Goal: the biaxial strain in the (10-10) plane where Li2ICl (R-3m)'s electronic permittivity comes to 3.97, within 0.01. Calculations are done with LDA in VASP 6.6.1. The choice of setting is limited to -3.6, -2.4, -1.2 and 0 %.

We begin at 0 % and get 3.93.
The first run sat at an end of the range. Its value was too low. So only the settings on one side are left. We try -2.4 % next and get 4.01.
A linear estimate from the last two runs gives about -1.2 %. The closest setting we can use is -1.2 %. The result is 3.97.
This is within the tolerance of the target value. We stop here after three runs.